## Adjusting the biaxial strain in the plane normal to [001] to reach a target pressure in ZrC (rock salt)

The task is to find the biaxial strain in the plane normal to [001] at which ZrC (rock salt) has a pressure of −8.7 GPa, within 0.5 GPa. For this, calculations are made with PBE in the unnamed plane-wave code. The choice of settings is limited, since a run can be set up only at -3, -2.5, -2, -1.5, -1, -0.5, +0.5, +1.5, +2, +2.5 and +3 %.

At +0.5 %, the first run gives −1.7 GPa.

So far the result is too high. It is known that stretching a crystal lowers the pressure in it. Accordingly, +3 % is tried next, and −8.7 GPa is obtained. This is within the tolerance, so the search is complete.